### Finding the biaxial strain in the (100) plane at which SrSnO3 (Imma) reaches a given band gap

The task is to determine at which biaxial strain in the (100) plane the band gap of SrSnO3 (Imma) comes to 3.74 eV within 0.03 eV. Each run is an mBJ calculation in VASP. We start from structures that had already been relaxed with HSE06. The setting cannot be varied freely here, because results can be obtained at -2, -1, 0, +1 and +2 % and at no other values.

We begin at 0 % and obtain 3.45 eV.

The result falls short of the target. To learn which way to go, we add a run at −2 %, which yields 3.76 eV.

The result is within the tolerance of the target, so we stop here, having made two runs.